Finding the biaxial strain in the (001) plane that gives Co2Ni2Si3Ge (Pm) a desired volume per atom

We want to find the biaxial strain in the (001) plane at which Co2Ni2Si3Ge (Pm) has a volume per atom of 12.01 Å³, to within 0.01 Å³, using optB86b-vdW calculations in VASP. Calculations are available only at the following settings: -1.5, -1, -0.5 and 0 %.

We begin at 0 % and obtain 12.21 Å³. With the result too high, we can rely on a simple physical fact: stretching a crystal usually gives it more volume. The setting that this suggests next is -1 %, and it gives 12.08 Å³. Following a straight line through the previous two results leads to about -1.54 %, so the next run is at -1.5 %. It gives 12.01 Å³. This is close enough to 12.01 Å³ to end the search, which took three runs in total.